Selection from films with (100) faces that contain tin by surface energy

Calculations with PET-OMat-S (UPET) were run on one candidate after the other to find which of 14 films with (100) faces that contain tin has a surface energy of 0.44 J/m², with a tolerance of 0.05 J/m². Earlier calculations provide the mean nearest-neighbour distance of each candidate, as given in the table below.

| candidate | crystal structure | film | mean nearest-neighbour distance (Å) |
|---|---|---|---|
| SnPb2Te2Se(100) | Imm2 | 8.9 Å | 2.9386 |
| ZnNiSn8(100) | C222 | 9.7 Å | 2.6710 |
| AuSn2Sb2(100) | Aea2 | 13.1 Å | 2.7874 |
| Sn4PbSe5(100) | I4/mmm | 4.2 Å | 2.7991 |
| Si2Ge2SnC(100) | Imm2 | 5.6 Å | 2.0995 |
| CuAgAu2Sn2(100) | Immm | 4.0 Å | 2.6888 |
| GeSn4Te5(100) | I4 | 9.8 Å | 2.9316 |
| AuPdSn8(100) | C222 | 6.6 Å | 2.7991 |
| Au9HgSn2(100) | C2 | 8.7 Å | 2.8100 |
| Ag3Sn(100) | Pmmn | 9.8 Å | 2.9789 |
| Mg2SiSnN4(100) | I-4 | 4.7 Å | 1.9053 |
| InSnBi(100) | I4mm | 9.0 Å | 3.2146 |
| GeSn(100) | C2/m | 5.4 Å | 2.7969 |
| GeSnO4(100) | Pmn2_1 | 9.3 Å | 1.9116 |

In earlier results for films with (100) faces that contain tin, a larger mean nearest-neighbour distance usually came with a lower surface energy. Candidates were selected with this in mind.

For GeSnO4(100), the first candidate, the result is 1.48 J/m². Too high. A crystal with a larger mean nearest-neighbour distance is chosen, Au9HgSn2(100) (2.8100 Å), and gives 0.41 J/m². This matches 0.44 J/m² within the tolerance, and the search ends with this crystal.